### Crystals of space group P6_3/mmc with a given volume per atom

Which of 13 crystals of space group P6_3/mmc has a volume per atom of 12.5 Å³, within 0.8 Å³? The volume per atom is calculated for one candidate at a time with PBE+U in VASP. The candidates, with their known mean atomic mass:

| candidate | mean atomic mass (u) |
|---|---|
| CsEuI3 | 133.11 |
| GaInCo2O5 | 42.49 |
| Ba3V2IrO9 | 56.67 |
| Eu2RuGe3 | 103.81 |
| Ba3Cr2WO9 | 56.25 |
| CsK2Ni2F9 | 35.68 |
| BaSr3V2O9 | 43.07 |
| Sr3Cr2WO9 | 46.31 |
| Eu2Zn3Ir | 115.38 |
| Gd9W4Sb | 162.31 |
| Rb3CrGe2O7 | 43.51 |
| Eu3Pd7BC | 101.97 |
| KNa3GdPb6 | 137.14 |

Candidates are selected according to a trend among crystals of space group P6_3/mmc: earlier results show that a higher mean atomic mass mostly goes with a larger volume per atom. The first candidate, Ba3V2IrO9, gives a volume per atom of 13.4 Å³. To lower the result, Ba3Cr2WO9, with a lower mean atomic mass of 56.25 u, is calculated next: 13.8 Å³. Ba3Cr2WO9 moves the result away from the target, so more than mean atomic mass matters. To lower the result, Sr3Cr2WO9, with a lower mean atomic mass of 46.31 u, is calculated next: 12.9 Å³. This meets the target of 12.5 Å³ within the tolerance, so the crystal is the one looked for.